Progress report: searching films with (111) faces for a given surface energy

This search covers 10 films with (111) faces. The target is a surface energy of 0.60 J/m², with a tolerance of 0.06 J/m², and I calculate the candidates singly with PET-OMat-S in UPET 0.3.1.

I start from earlier calculations, which give the mean nearest-neighbour distance for every candidate:

\begin{tabular}{lrrr}
\hline
candidate & crystal structure & film & mean nearest-neighbour distance (Å) \\
\hline
PdSe2(111) & Pa-3 & 10.9 Å & 2.53 \\
CoPd3(111) & Cu3Au type & 6.7 Å & 2.67 \\
NiAg3(111) & Cu3Au type & 9.2 Å & 2.75 \\
Fe3Ge(111) & Cu3Au type & 4.2 Å & 2.47 \\
MnCo3(111) & Cu3Au type & 7.9 Å & 2.42 \\
Ni(111) & fcc & 8.1 Å & 2.46 \\
Fe3Pt(111) & Cu3Au type & 8.5 Å & 2.60 \\
Au(111) & fcc & 21.6 Å & 2.93 \\
FePt3(111) & Cu3Au type & 8.9 Å & 2.69 \\
MnNi3(111) & Cu3Au type & 4.1 Å & 2.45 \\
\hline
\end{tabular}

For films with (111) faces, the surface energy is mostly lower where the mean nearest-neighbour distance is larger, according to earlier results. This guided my choice.

The first candidate is CoPd3(111), with a surface energy of 1.41 J/m². Above target, so the next candidate is Au(111), with a larger mean nearest-neighbour distance of 2.93 Å. It gives 0.62 J/m². This crystal is the one that matches the target of 0.60 J/m², so the search is complete.